Screening indium vacancies in crystals that contain phosphorus for a given defect formation energy

The aim is to find, among 13 indium vacancies in crystals that contain phosphorus, one with a defect formation energy of 3.35 eV, within 0.08 eV. Candidates are calculated one after the other with PET-OMat-S in UPET 0.3.1.

Previous calculations provide the following outward shift of the neighbours for the candidates.

\begin{tabular}{lrrr}
\hline
candidate & crystal structure & defect & mean outward shift of neighbours (Å) \\
\hline
Al4In2PN5 & P3m1 & In vacancy (4-fold site), cell of 35 atoms & 0.19 \\
AlIn2PN2 & Cm & In vacancy (site 3 of 4), cell of 35 atoms & -0.20 \\
Al2In3As2P3 & R3m & In vacancy (site 1 of 3), cell of 29 atoms & -0.26 \\
Al3In3As5P & P3m1 & In vacancy (site 1 of 3), cell of 35 atoms & -0.14 \\
Ga2In5P7 & Imm2 & In vacancy (site 3 of 3), cell of 27 atoms & -0.48 \\
AlInAsP & Pmm2 & In vacancy, cell of 31 atoms & -0.30 \\
In3SbP2 & P3m1 & In vacancy (next to 3 P and 1 Sb), +2\% biaxial strain in the (0001) plane, cell of 23 atoms & -0.68 \\
In6As5P & Cm & In vacancy (site 6 of 6), cell of 23 atoms & -0.15 \\
Ga2In2AsP3 & R3m & In vacancy (next to 4 P), cell of 31 atoms & -0.20 \\
In7As6P & R3 & In vacancy (site 1 of 3), cell of 27 atoms & -0.22 \\
In5Sb2AsP2 & R3m & In vacancy (next to 1 P and 3 Sb), cell of 29 atoms & -0.54 \\
In4SbAsP2 & Amm2 & In vacancy (next to 2 As and 2 P), cell of 31 atoms & -0.21 \\
Ga2In2SbP3 & Cmm2 & In vacancy, cell of 31 atoms & -0.38 \\
\hline
\end{tabular}

For indium vacancies in crystals that contain phosphorus, earlier results link a larger outward shift of the neighbours to a higher defect formation energy in most cases. Candidates are chosen with this in mind.

The first candidate is the In vacancy in Ga2In2SbP3. Its defect formation energy comes out as 2.56 eV. Since the value is below the target, the search moves to a larger outward shift of the neighbours. The In vacancy in In6As5P, at -0.15 Å, yields 3.34 eV. This crystal is the one sought, and the search stops after two runs.